## Finding the pressure that gives ZrMoCN (R3m) a target lattice parameter c

We run UPET with PET-MAD-S 1.6 at several values of the pressure until the lattice parameter c of ZrMoCN (R3m) lies within 0.010 Å of 15.541 Å. Runs are possible only at 0, 3, 6 and 12 GPa, and the search therefore stays within this set.

The first run, at 0 GPa, gives 15.566 Å.

So far the value is too high. We know that pressure usually shortens the lattice parameters. The next run therefore uses 3 GPa and returns 15.506 Å.

Between the adjacent settings 0 GPa and 3 GPa the result passes the target of 15.541 Å, but neither value is close enough. The best available is 0 GPa, which gives 15.566 Å. A linear estimate puts the target at about 1.3 GPa.